The question is which of 17 crystals that contain indium has a maximum zone-centre phonon frequency without LO shift equal to 894.9 cm⁻¹ to within 30.0 cm⁻¹. Candidates are calculated one after another with PET-OMat-S, using UPET 0.3.1.

Values of volume per atom for all candidates are available from earlier calculations and are given in the table.

| candidate | structure | volume per atom (Å³) |
|---|---|---|
| GaInCu2O4 | P-3m1 | 12.82 |
| GaInBN3 | Imm2 | 10.74 |
| InNiAu2 | Pmmm | 16.88 |
| TiIn3C3 | P6_3/mmc | 15.54 |
| AlGaIn3N5 | R3m | 14.10 |
| GaIn3Ag3Au | Amm2 | 20.42 |
| InNi4Ge | P-6m2 | 12.94 |
| LiLu4InS8 | F-43m | 24.00 |
| In3BAs4 | Pm | 25.14 |
| InNiO3 | P4mm | 12.07 |
| ScInSeS2 | P2/m | 23.72 |
| InBPN | R3m | 14.11 |
| InBSbN | P3m1 | 17.81 |
| In4AgAu | P4/mmm | 25.22 |
| AlGaInAs3 | P3m1 | 25.60 |
| ScIn2N3 | P-3m1 | 12.52 |
| InCuTe2 | P-4m2 | 31.18 |

For crystals that contain indium, earlier results indicate that volume per atom and maximum zone-centre phonon frequency without LO shift mostly move in opposite directions: a larger volume per atom goes with a lower maximum zone-centre phonon frequency without LO shift. This relation is used to select candidates. Starting with ScInSeS2, the calculation yields a maximum zone-centre phonon frequency without LO shift of 325.9 cm⁻¹. To raise the result, InNiO3 is chosen, whose volume per atom is smaller (12.07 Å³). Its value is 671.8 cm⁻¹. Since the value falls short of the target, the search moves to a smaller volume per atom. GaInBN3, at 10.74 Å³, gives 879.8 cm⁻¹. With 879.8 cm⁻¹, GaInBN3 fulfils the condition, and the search ends after three runs.